**Finding the biaxial strain in the (111) plane at which Hf3TiN4 (Pm-3m) reaches a set mean nearest-neighbour distance**

This search looks for the biaxial strain in the (111) plane at which the mean nearest-neighbour distance of Hf3TiN4 (Pm-3m) equals 2.2484 Å within 0.0008 Å. Each run is a SevenNet-0 calculation in SevenNet 0.13.0. Only the following settings can be used for a run: -1, 0, +1 and +2 %.

I start at +2 %, which gives 2.2538 Å.
At this point the result was too high. It is known that stretching a crystal usually moves its atoms apart, so the next run used +1 % and gave 2.2481 Å.
That is within the tolerance, so the search stops here.
If I interpolate between the runs, exactly 2.2484 Å corresponds to roughly +1.05 %.